Which shear strain between [001] and [100] gives AlBN2 (P-4m2) a band gap of 2.459 eV, within 0.004 eV? Runs with PBEsol in Quantum ESPRESSO settle it. The available settings are 0, +1.5, +3 and +4.5 %, and no others can be run.

The first run, at +3 %, gives 2.420 eV. Too low. One point gives no direction, so the next run is at +4.5 %, with 2.373 eV. A straight line through the last two runs reaches the target at about +1.8 %. The nearest available setting is +1.5 %, which gives 2.451 eV. The step helped but not enough. Going further, to 0 %, gives 2.461 eV. This meets the target of 2.459 eV within the tolerance, and the search ends after four runs.

All runs described above are collected here in the order of execution.

\begin{tabular}{lr}
\hline
strain (\%) & band gap (eV) \\
\hline
3 & 2.420 \\
4.5 & 2.373 \\
1.5 & 2.451 \\
0 & 2.461 \\
\hline
\end{tabular}